Task for GeS (rock salt): tune the pressure until the density hits 4.889 g/cm³, within 0.020 g/cm³. All runs use r2SCAN in GPAW. The only settings we can calculate are 0, 2.5, 5 and 7.5 GPa.

First run at 0 GPa: 4.465 g/cm³.

The value so far is too low. Since pressure raises the density, the next run moves to 2.5 GPa, which gives 4.618 g/cm³.

We fit a straight line to the last two runs, which hits the target near 6.9 GPa. The run at 7.5 GPa, closest to that, gives 4.888 g/cm³.

The result falls within the tolerance, and the search ends.